We want to know at which share of K replaced by Cs the maximum zone-centre vibration frequency of KNaSe (half-Heusler) comes to 171.68 cm⁻¹, give or take 3.00 cm⁻¹. The calculations were done with r2SCAN in the unnamed plane-wave code. I should say that runs are possible at 0, 25, 50, 75 and 100 % and at nothing in between.

The first run was at 100 %, with a result of 119.27 cm⁻¹.

The first run was at one end of the available settings, and its result came out too low. That leaves only the settings on one side, so the next run used 75 %, which gives 150.95 cm⁻¹.

A linear estimate from the last two runs gives about 59 %. The next run was therefore at 50 %, the nearest available setting, with a result of 162.33 cm⁻¹.

The linear estimate from the two latest runs is about 29 %. At 25 %, the nearest setting available, the result was 173.73 cm⁻¹.

That meets the target within the tolerance, so there was no need to go further. In all, the search used four runs.